To find at which biaxial strain in the (001) plane the mean nearest-neighbour distance of MgZnO2 (P-4m2) comes to 1.960 Å, within 0.001 Å, we ran calculations with r2SCAN in VASP. Only the settings -3, -2, -1 and 0 % can be used for the calculations.

A first run at 0 % gives 1.968 Å. So far the result is too high. It is known that stretching a crystal usually moves its atoms apart, and this points to -1 % as the next setting. That run gives 1.964 Å. A straight line through the last two runs reaches the target at about -2.0 %. The nearest available setting is -2 %, which gives 1.960 Å. With this result inside the tolerance, the search for 1.960 Å is complete after three runs.

All of the runs described above appear in the table below, listed in order of execution.

| strain (%) | mean nearest-neighbour distance (Å) |
|---|---|
| 0 | 1.968 |
| -1 | 1.964 |
| -2 | 1.960 |